The question here is at which shear strain between [1-100] and [0001] the mean nearest-neighbour distance of Zr3Nb3SnSb (R3) reaches 2.7516 Å, within 0.0010 Å. Calculations with PBEsol in Quantum ESPRESSO 7.5 answer it. Since the calculations can only be done at 0, +1.12, +2.25 and +3.38 %, the question really comes down to which of these settings gets closest.

A first run at 0 % gives 2.7711 Å. Starting at an extreme setting has a useful consequence here: the value was too high, so every remaining candidate lies on the same side. The next run used +1.12 % and returned 2.7655 Å. A straight line through the last two runs reaches the target at about +3.9 %. The nearest setting available is +3.38 %, which gives 2.7519 Å. That is close enough to 2.7516 Å, so no further runs were needed.